## Screening crystals of space group Fm-3m that contain molybdenum for a target density of states near the Fermi level

Calculations with r2SCAN in the unnamed plane-wave code were run on one candidate at a time to find which of 9 crystals of space group Fm-3m that contain molybdenum had a density of states near the Fermi level of 1.067 states/eV per atom, within 0.010 states/eV per atom.

For each candidate, volume per atom was available from earlier calculations and is shown here.

| candidate | volume per atom (Å³) |
|---|---|
| Sr2WMoO6 | 12.8 |
| Ba2CoMoO6 | 13.1 |
| Nb3Mo | 17.3 |
| TaMo3 | 16.1 |
| Ba2FeMoO6 | 13.1 |
| Sr2TiMoO6 | 12.2 |
| Sr2CrMoO6 | 11.9 |
| NbMo3 | 16.1 |
| Sr2MnMoO6 | 12.5 |

The choice was guided by earlier results for crystals of space group Fm-3m that contain molybdenum: in most of them, a larger volume per atom came with a higher density of states near the Fermi level.

TaMo3 was calculated first and gave 0.469 states/eV per atom. The value was too low. The search moved to a larger volume per atom with Nb3Mo (17.3 Å³), which gave 1.071 states/eV per atom. Nb3Mo reached the target of 1.067 states/eV per atom with a result of 1.071 states/eV per atom.